# The change in volume per atom of point defects in crystals that contain tungsten: a search for a wanted value

Here we search 11 point defects in crystals that contain tungsten for a change in volume per atom of -1.072 %, allowing 0.200 %. The calculations use r2SCAN+D3(BJ) in VASP and treat one candidate at a time. The table below summarizes the distance to the site's neighbours of each candidate, taken from earlier calculations.

| candidate | crystal structure | defect | mean distance to neighbours (Å) |
|---|---|---|---|
| NbW3Se6S2 | P3m1 | Te-doped, cell of 36 atoms | 2.705 |
| W2Mo2Te5Se3 | Pm | 20% Sb | 2.744 |
| NbW2MoS8 | Cm | 12.5% P | 2.405 |
| W2Se3S | P3m1 | N-doped, cell of 24 atoms | 2.010 |
| TaWS4 | P-3m1 | 12.5% As | 2.782 |
| W4Te3Se5 | Cm | 20% P | 2.385 |
| W2SeS3 | P2_1/m | 16.7% N | 2.013 |
| W3MoTe2Se6 | Pmm2 | Sb-doped, cell of 24 atoms | 2.753 |
| W3MoS8 | P-6m2 | 11.1% Ta | 2.436 |
| WAsI | Pm | 25% Nb | 2.838 |
| WMoTeSe3 | P-3m1 | 25% In | 2.866 |

Among point defects in crystals that contain tungsten, a larger distance to the site's neighbours has mostly gone together with a larger change in volume per atom in earlier results. This helps us decide which candidate to try next.

The first candidate is TaWS4 with 12.5% As, and its change in volume per atom comes out as 0.145 %.

We are above the target, and a crystal with a smaller distance to the site's neighbours comes next: W3MoS8 with 11.1% Ta, at 2.436 Å. Its result is 0.390 %.

The result for W3MoS8 with 11.1% Ta moved away from the target, against the rule of thumb, so the distance to the site's neighbours is not all that counts. We continue the search. We are above the target, and a crystal with a smaller distance to the site's neighbours comes next: W2SeS3 with 16.7% N, at 2.013 Å. Its result is -1.751 %.

Since the value is too low, the next candidate should have a larger distance to the site's neighbours. We take W4Te3Se5 with 20% P, with 2.385 Å, which gives -0.957 %.

That matches the target of -1.072 %, so this is the crystal we wanted, and the search is complete after four runs.